This section looks for the shear strain between [0001] and [1-100] that gives InAs (wurtzite) a minimum direct gap of 0.40 eV, within 0.01 eV. All runs use HSE06 in VASP. Calculations are available only at 0, +2.25, +4.5 and +6.75 %.

Run 1 is at +2.25 % and gives 0.44 eV. This is above the target. A second point is needed to see the trend. At +6.75 % the value is 0.35 eV. The last two runs define a straight line. It meets the target at about +4.2 %. The next run is at +4.5 %, the nearest available setting, and gives 0.39 eV. This value is close enough to the target. The search is complete.